## A target formation energy sought within crystals that contain aluminium

The aim is to identify, among 13 crystals that contain aluminium, one whose formation energy equals -1.703 eV/atom within 0.100 eV/atom. Each candidate is calculated separately in SevenNet 0.13.0 using SevenNet-0+D3(BJ). The table below shows the mean nearest-neighbour distance of each candidate, as obtained in earlier calculations.

```
candidate   structure  mean nearest-neighbour distance (Å)
GaAlN2          P-4m2                                 1.91
YScAlN3          P3m1                                 2.21
LaAl2SbO6         R32                                 2.00
Al2AsP            R3m                                 2.38
Al2SeS            R3m                                 2.37
Sc3Al2N5         C2/m                                 2.11
BaTiAl2O6         R32                                 1.92
ScAlO3         I4/mcm                                 1.92
Ba2NbAlO6       Fm-3m                                 2.15
Al5Ga3N8           P1                                 1.90
AlIn6Sb7           R3                                 2.78
Al2SbAs          Pmm2                                 2.53
Al2Ga3InN6       P31m                                 1.93
```

The search is guided by earlier results for crystals that contain aluminium: in these, a larger mean nearest-neighbour distance is mostly accompanied by a higher formation energy. Ba2NbAlO6 is taken as the starting candidate, and its formation energy is found to be -3.011 eV/atom. This lies below the target. With its larger mean nearest-neighbour distance of 2.53 Å, Al2SbAs is calculated next and gives -0.253 eV/atom. A linear estimate from the two most recent results places the target near a mean nearest-neighbour distance of 2.33 Å. The closest remaining candidate is Al2SeS (2.37 Å), which yields -0.780 eV/atom. Too high, so YScAlN3 is tried next, with a smaller mean nearest-neighbour distance of 2.21 Å. Its result is -1.654 eV/atom. The result is within the tolerance, and the search ends with this crystal.